Among 11 crystals that contain ruthenium, one with a maximum zone-centre phonon frequency without LO shift of 233.5 cm⁻¹, within 20.0 cm⁻¹, was sought. Each candidate was calculated in turn with SevenNet-l3i5 in SevenNet 0.13.0.

Before the search, the volume per atom of each candidate was already known from earlier calculations:

<table>
<tr><th>candidate</th><th>structure</th><th>volume per atom (Å³)</th></tr>
<tr><td>IrRuSiGe</td><td>P4mm</td><td>13.9</td></tr>
<tr><td>TaRuCN</td><td>P6_3mc</td><td>12.0</td></tr>
<tr><td>NbAgRu2</td><td>Heusler</td><td>16.0</td></tr>
<tr><td>Ru2AsP</td><td>Pmc2_1</td><td>14.9</td></tr>
<tr><td>Ir3RuO8</td><td>Cmmm</td><td>11.0</td></tr>
<tr><td>MgRuO3</td><td>R-3</td><td>10.8</td></tr>
<tr><td>RuTe2</td><td>Pa-3</td><td>22.5</td></tr>
<tr><td>CoNiRu2Si8</td><td>R3m</td><td>13.9</td></tr>
<tr><td>NiRu11</td><td>Pmm2</td><td>13.8</td></tr>
<tr><td>Co3Ni3Ru2</td><td>P-4m2</td><td>11.4</td></tr>
<tr><td>RuS2</td><td>Pa-3</td><td>15.1</td></tr>
</table>

Among crystals that contain ruthenium, a larger volume per atom mostly went with a lower maximum zone-centre phonon frequency without LO shift in earlier results, and the search made use of this. The search began with Co3Ni3Ru2, whose maximum zone-centre phonon frequency without LO shift came out as 293.7 cm⁻¹. This was too high, so a crystal with a larger volume per atom came next: NiRu11, with a volume per atom of 13.8 Å³. It gave 240.0 cm⁻¹. With this, the crystal matching 233.5 cm⁻¹ had been found, after two runs.